The question is which of 12 point defects in crystals that contain tantalum has a defect formation energy of 1.213 eV, within 0.200 eV. The defect formation energy is calculated with PBEsol in VASP, one candidate at a time. Earlier calculations give the maximum shift of a host atom for each candidate, as shown below.

| candidate | crystal structure | defect | max. shift of a host atom (Å) |
|---|---|---|---|
| Ta2NbN3 | Pmm2 | N vacancy (site 2 of 4), cell of 23 atoms | 0.09 |
| TaB2 | P6/mmm | B vacancy, cell of 23 atoms | 0.03 |
| Ta3SbO10 | Pm | O vacancy (site 6 of 10), cell of 27 atoms | 1.00 |
| TaNbN2 | Pmm2 | Nb-on-Ta antisite (site 1 of 2), cell of 24 atoms | 0.01 |
| TaWMoP3 | Amm2 | W-on-Mo antisite, cell of 30 atoms | 0.00 |
| TaNbAl12Mo2 | Pmmm | Al vacancy (site 3 of 6), cell of 31 atoms | 0.15 |
| Ti2TaNbSi4 | Pmmm | Nb-on-Si antisite (site 2 of 2), cell of 32 atoms | 0.15 |
| Ta2Si | I4/mcm | Si vacancy, cell of 23 atoms | 0.07 |
| Li2TaNbO6 | R-3 | Ta-on-Nb antisite, cell of 40 atoms | 0.01 |
| Ta2O5 | Cmmm | O vacancy (site 1 of 3), −1% biaxial strain in the (001) plane, cell of 27 atoms | 0.25 |
| TaWMoSi6 | Cm | W-on-Si antisite (next to 2 Mo, 5 Si and 3 Ta), cell of 27 atoms | 0.04 |
| ZrTa2C3 | Immm | B interstitial, cell of 31 atoms | 0.43 |

In earlier results for point defects in crystals that contain tantalum, the maximum shift of a host atom and the defect formation energy mostly rise together, and this relation guided which candidate came next.

The first candidate is the Nb-on-Ta antisite in TaNbN2, whose defect formation energy comes out as −0.033 eV. The result lies below the target, and the search moves to a larger maximum shift of a host atom. For the O vacancy in Ta2O5 (0.25 Å) the calculation yields 1.755 eV. Too high a value calls for a smaller maximum shift of a host atom, so the Al vacancy in TaNbAl12Mo2, with 0.15 Å, follows and gives 1.310 eV. Its result meets the target of 1.213 eV within the tolerance, which identifies it as the crystal sought.